Below, 11 crystals that contain titanium are examined one at a time until one has a maximum zone-centre phonon frequency without LO shift within 10.00 cm⁻¹ of 296.83 cm⁻¹. Each maximum zone-centre phonon frequency without LO shift is calculated with PET-OMat-S in UPET. The volume per atom of each candidate is known from earlier calculations and is listed below.

```
candidate    structure  volume per atom (Å³)
TiTaO4           P-4m2                 10.40
TiAl2Ag          P-6m2                 16.64
ZrTiTa2Co8        P3m1                 12.80
TiCrMoN3          P3m1                  9.49
TiAl2Ni3         P-3m1                 12.53
TiAlBi2O6       P4/mmm                 11.77
Ti3NiPd4Si8         Pm                 14.64
TiV3Mo8          P-4m2                 16.43
ZrTi4V2N7          R3m                  9.72
Ti2V2PdSi3          Pm                 14.70
TiCoCu2Se4       I-42m                 22.00
```

The choice is guided by what earlier results show for crystals that contain titanium: where the volume per atom is larger, the maximum zone-centre phonon frequency without LO shift is mostly lower.

The search begins with TiAl2Ni3, and the result is 313.87 cm⁻¹. The value is too high, which points to a larger volume per atom. The next choice, ZrTiTa2Co8 at 12.80 Å³, yields 344.77 cm⁻¹. ZrTiTa2Co8 moves the result away from the target, against what its volume per atom would suggest. The search continues with this in mind. Since the result exceeds the target, the next choice is Ti3NiPd4Si8, whose volume per atom of 14.64 Å³ is larger. It yields 455.27 cm⁻¹. Contrary to the rule of thumb, Ti3NiPd4Si8 takes us further from the target. The volume per atom clearly does not decide everything, and we carry on. Since the result exceeds the target, the next choice is TiAl2Ag, whose volume per atom of 16.64 Å³ is larger. It yields 317.98 cm⁻¹. The value is too high, which points to a larger volume per atom. The next choice, TiCoCu2Se4 at 22.00 Å³, yields 293.04 cm⁻¹. That matches the target of 296.83 cm⁻¹, so this crystal is the one sought.